### Selecting from crystals that contain phosphorus by Young's modulus

Here the search runs over 11 crystals that contain phosphorus, seeking a Young's modulus of 85.0 GPa within 1.0 GPa. We compute one candidate at a time, with GFN1-xTB in tblite 0.8.0.

We already have the mean nearest-neighbour distance for each candidate from previous calculations:

```
candidate          mean nearest-neighbour distance (Å)
B4AsP3 (P-43m)                                    1.99
Al7GaP8 (Pm)                                      2.40
In3AsP2 (Cmc2_1)                                  2.59
In6SbAsP4 (Cm)                                    2.60
Al4GaInP6 (Cm)                                    2.41
AlGa2As2P (I-4m2)                                 2.43
Al2Ga5As5P2 (R3m)                                 2.44
AlGa2In3P6 (P31m)                                 2.44
Al4Ga4As3P5 (Cm)                                  2.40
Ga4SbP3 (Amm2)                                    2.46
Al5In2P7 (I-4m2)                                  2.43
```

The choice is guided by what earlier results show for crystals that contain phosphorus, namely that a larger mean nearest-neighbour distance mostly comes with a lower Young's modulus.

We start with In6SbAsP4, whose Young's modulus comes out as 51.5 GPa. Too low. The next candidate, In3AsP2, has a smaller mean nearest-neighbour distance (2.59 Å) and gives 56.9 GPa. The value is below the target, so we turn to a crystal with a smaller mean nearest-neighbour distance. For Ga4SbP3, at 2.46 Å, the result is 85.2 GPa. That matches 85.0 GPa within the tolerance, so this crystal is the one sought, found after three runs.